We seek the thickness of a film with (001) faces for which the calculated band gap of ZrO2 (I4_1/amd) equals 3.26 eV within 0.02 eV. All runs use PBEsol in VASP. The admissible settings are 5.3, 8, 10.7 and 13.3 Å, and no values between them are computed.

We begin at 10.7 Å, which yields 3.16 eV. The target is higher than this. A second run, at 8 Å, is needed to see in which direction to proceed, and it gives 3.27 eV. This agrees with the target of 3.26 eV to within the tolerance, which ends the search after two runs.